We have 14 crystals that contain lithium and want one whose volume per atom is 22.45 Å³, give or take 0.60 Å³. The volume per atom is calculated with MACE at the MACE-MPA-0 level, one crystal at a time. For every candidate we already know the mean atomic mass, as shown in the following table.

| candidate | mean atomic mass (u) |
|---|---|
| LiPd2Ge (Heusler) | 73 |
| LiAuGe (P6_3/mmc) | 92 |
| Li3N (P6_3/mmc) | 9 |
| LiInSe2 (I4_1/amd) | 70 |
| Li2Mg4CoAu (R-3m) | 46 |
| Li2TiWO6 (R3) | 34 |
| LiGaSe2 (Ibam) | 59 |
| LiPb (CsCl type) | 107 |
| Li7MnAs4 (P-42m) | 34 |
| Li2AgBi (F-43m) | 83 |
| LiAlTe2 (R3m) | 72 |
| Li8Cd4PdSn3 (Pm-3m) | 60 |
| Sr3LiIrO6 (R-3c) | 51 |
| NaLiFe2As2 (P4mm) | 49 |

We can use earlier results for crystals that contain lithium here: those with a higher mean atomic mass mostly have a larger volume per atom, so this guides the choice. Our first calculation is for Li2TiWO6, and it gives 10.54 Å³. That is too low, so we pick a crystal with a higher mean atomic mass: Li2AgBi, whose mean atomic mass is 83 u. It gives 19.88 Å³. Fitting a straight line to the last two results, we expect the target near a mean atomic mass of 96 u. We try LiAuGe, the nearest remaining candidate at 92 u, and get 17.00 Å³. The result for LiAuGe has moved away from the target, against the rule of thumb, so mean atomic mass is not all that counts. We carry on with the search. Since the value is too low, we look for a higher mean atomic mass. LiPb has 107 u, and its result is 22.85 Å³. This lies within the tolerance, so we have found our crystal after four runs.